Finding the biaxial strain in the (100) plane that gives RbGa3 (I-4m2) a set in-plane stress

This section looks at the in-plane stress of RbGa3 (I-4m2). We look for the biaxial strain in the (100) plane where it equals -0.7 GPa, within 0.1 GPa. All runs use PBE in GPAW. The runs are limited to -2.4, -1.2, +1.2 and +2.4 %.

At +1.2 %, the first run gives 0.6 GPa.

It is known that more stretching needs more tensile stress. The current value is too high, so the next setting was -1.2 %. This run gave -0.7 GPa. So the target of -0.7 GPa is met within the tolerance. It took two runs.